To find the thickness of a film with (11-20) faces that gives Zn2AsBr (R3m) a minimum direct gap of 1.160 eV (within 0.100 eV), we ran a series of r2SCAN+rVV10 calculations in the unnamed code. For this question, the choice is limited to 4, 6.1, 8.1 and 10.1 Å, since those are the only settings at which runs are possible.

We start at 4 Å. This gives 3.162 eV. Starting from an extreme setting, the first result was too high. Settings on that side are exhausted by definition, so we move inward to 6.1 Å. The result there is 1.948 eV.

The last step went the right way but not far enough. Going further, to 8.1 Å, gives 1.634 eV. Right direction, not far enough. At 10.1 Å, further along, we get 1.223 eV. That meets the target within the tolerance, which ends the search after four runs.